**Adjusting the pressure to reach a target maximum zone-centre phonon frequency without LO shift in Si6GeSn (P-42m)**

The task was to determine the pressure that brings the maximum zone-centre phonon frequency without LO shift of Si6GeSn (P-42m) to 468.5 cm⁻¹ within 0.7 cm⁻¹. I used PBE in VASP for this. The calculations can only be carried out at 0, 0.5, 1, 1.5 and 2 GPa, so the answer is limited to these settings.

The first run, at 0.5 GPa, gave 461.3 cm⁻¹.

Since the value was too low and the direction was not yet known, I made a second run at 1.5 GPa, obtaining 468.4 cm⁻¹. With this result the target is met within the tolerance, after two runs.